## Ga3InN4 (P3m1): setting the mean nearest-neighbour distance by adjusting the strain along [0001] under uniaxial stress

The question was at which strain along [0001] under uniaxial stress the mean nearest-neighbour distance of Ga3InN4 (P3m1) reaches 1.9435 Å, to within 0.0009 Å. I've tried to answer it with PBEsol calculations in VASP. Bear in mind that the only settings available for runs are -3, -2, -1 and 0 %.

At 0 %, the starting point, the result was 1.9617 Å. So far the value had come out too high. As stretching a crystal usually moves its atoms apart, the sensible next step was -2 %, and that run gave 1.9489 Å. A linear estimate from the last two points puts the target at roughly -2.8 %, so the next run was at -3 %, the closest available setting, giving 1.9437 Å. That falls within the tolerance, so no further runs were needed.